The target is a minimum direct gap of 0.7 eV within 0.1 eV. Candidates are 8 crystals that contain sulfur, calculated successively with HSEsol in VASP. Each candidate's mean nearest-neighbour distance, taken from earlier calculations, is listed in the table.

```
candidate	structure	mean nearest-neighbour distance (Å)
GaCuS2	I-42d	2.2761
LiGaS2	I-42d	2.3008
ZnHgSeS	P3m1	2.4062
HgPbSeS	P3m1	2.6592
CdHgSeS	P3m1	2.5558
ZnBeS2	Pmc2_1	2.1518
GaAuS2	I-42d	2.3275
Pb2SeS	P-4m2	2.8574
```

Earlier results for crystals that contain sulfur show that a larger mean nearest-neighbour distance mostly goes with a smaller minimum direct gap, which guides the choice.

For GaAuS2, the first candidate, the minimum direct gap is 1.0 eV.

Since the value lies above the target, we turn to ZnHgSeS, whose mean nearest-neighbour distance is larger at 2.4062 Å. It gives 1.2 eV.

Contrary to the rule of thumb, ZnHgSeS moved the result away from the target. The mean nearest-neighbour distance alone does not decide, and the search goes on. Since the value lies above the target, we turn to CdHgSeS, whose mean nearest-neighbour distance is larger at 2.5558 Å. It gives 0.7 eV.

The search stops here: this is the crystal sought.